Finding the biaxial strain in the (001) plane at which Si4GeSnC4 (Imm2) reaches a target volume per atom

At what biaxial strain in the (001) plane is the volume per atom of Si4GeSnC4 (Imm2) 13.531 Å³, to within 0.030 Å³? We find out with GFN1-xTB calculations in tblite. Runs are possible only at -2, -1, 0, +1 and +2 %.

At 0 %, the first result is 13.231 Å³. Because stretching a crystal usually gives it more volume, a value that is too low calls for a step toward +2 %. That run yields 13.514 Å³. This lies within the tolerance, so the search ends after two runs.